## Setting the density of Ga3In5Te8 (C2) by share of Ga replaced by Al

This search finds the share of Ga replaced by Al that gives Ga3In5Te8 (C2) a density of 5.43 g/cm³, within 0.02 g/cm³. Each run is an r2SCAN calculation in VASP. Calculations are available only at 0, 33.3, 66.7 and 100 %.

Starting at 0 %, the value is 5.85 g/cm³. The opening run, at an extreme setting, gave too high a value. That leaves settings on a single side. Next is 33.3 %, with a result of 5.75 g/cm³. The step helped but did not reach the target. A run further on, at 100 %, yields 5.43 g/cm³. That result meets the target of 5.43 g/cm³ within the tolerance. The search stops after three runs.